At which share of Na replaced by K does the maximum zone-centre vibration frequency of Na6MnCl8 (Fm-3m) come to 219.6 cm⁻¹, within 2.0 cm⁻¹? Calculations with PET-OMat-S in UPET answer this. Only the settings 33.3, 66.7, 83.3 and 100 % are available for this search.

The search begins at 100 %, which yields 185.4 cm⁻¹. The first result, from a setting at the end of the range, lies below the target. The remaining settings all lie on one side, and the search picks 83.3 % from them. This run returns 189.7 cm⁻¹. The direction is right, the step too small. The next run, at 33.3 %, gives 220.6 cm⁻¹. The value falls within the tolerance of the target, which ends the search.

The table that follows collects the runs described above in chronological order.

```
share replaced (%)  max. vibration at Γ (cm⁻¹)
100                                      185.4
83.3                                     189.7
33.3                                     220.6
```